The task is to find the biaxial strain in the (001) plane that brings the in-plane stress of HfSiC2 (P-4m2) to -2.93 GPa, within 0.50 GPa. Each run is a PBE calculation in GPAW 26.7.0. Only the settings -2, -1, +1 and +2 % are open to us.

The first run, at +1 %, gives 2.51 GPa. So far the value is too high. We know that more stretching needs more tensile stress. The search therefore moves to -1 %. The result is -2.78 GPa. That result is close enough to the target of -2.93 GPa. The search stops here.